Search among 15 crystals that contain tantalum for a maximum zone-centre phonon frequency without LO shift of 435.9 cm⁻¹, within 20.0 cm⁻¹. Each maximum zone-centre phonon frequency without LO shift is calculated separately, with PET-OMAD-S in UPET.

Candidates and their known mean atomic mass:

| candidate | mean atomic mass (u) |
|---|---|
| Ta3Nb3Al2 (R32) | 109 |
| Li2TaNbO6 (P4/m) | 38 |
| TiTa2VSi4 (Pmm2) | 72 |
| TaNbRu6 (P4/mmm) | 110 |
| TaNbAl2 (I4/mmm) | 82 |
| Ta3VN4 (P-6m2) | 81 |
| ZrTa2Nb2N5 (I4/mmm) | 71 |
| Ta3Si (Pm-3n) | 143 |
| HfTi2Ta2Si5 (R3m) | 78 |
| Ta2NbW3 (Cmmm) | 168 |
| TiTa2Al8Mo (Imm2) | 60 |
| TaNb4N5 (R-3m) | 62 |
| TaNb5P6 (Pmm2) | 69 |
| Hf4Ta2CN5 (P-3m1) | 96 |
| HfTaWC3 (I4mm) | 97 |

Earlier data on crystals that contain tantalum help here. Those with a higher mean atomic mass tend to have a lower maximum zone-centre phonon frequency without LO shift. So the mean atomic mass points to the next candidate.

The first candidate is TaNbRu6. Its maximum zone-centre phonon frequency without LO shift comes out at 216.8 cm⁻¹. The value falls short. The choice moves to a lower mean atomic mass: TiTa2VSi4, at 72 u. It gives 432.5 cm⁻¹. The tolerance is met, so this is the crystal we wanted.